# A target effective hole mass in crystals that contain selenium

The goal: among 9 crystals that contain selenium, find an effective hole mass of 0.285 mₑ. Within 0.009 mₑ is fine. The effective hole mass comes from PBE, run in CP2K, candidate by candidate. The geometries here were relaxed with PBEsol first. These calculations used them as they were. Each candidate has a known minimum direct gap from earlier calculations. They are listed below.

| candidate | minimum direct gap (eV) |
|---|---|
| Zn5CdSe3S3 (Cm) | 1.5 |
| Zn4CdSeS4 (R3m) | 1.4 |
| Cd5SeS4 (R3m) | 0.8 |
| NaLiIn2Se4 (I-4) | 1.6 |
| AlGaIn2Se6 (Cm) | 1.2 |
| Mg2Zn3SeS4 (R3m) | 1.8 |
| ZnCdSeS (P3m1) | 1.2 |
| Hg2Pb2SeS3 (P3m1) | 0.3 |
| Mg3CdHgSe4S (Pm) | 0.7 |

In crystals that contain selenium, earlier results link the two. A larger minimum direct gap mostly means a larger effective hole mass. We let that steer the choice.

For AlGaIn2Se6, the effective hole mass is 0.575 mₑ. That's our starting point.

The value is too high, so we move to a smaller minimum direct gap. We take Hg2Pb2SeS3 (0.3 eV) and get 0.227 mₑ.

Below target. Next is Mg3CdHgSe4S, whose minimum direct gap is larger, at 0.7 eV. We get 0.284 mₑ.

That is within the tolerance of the target. So we have found it, after three runs.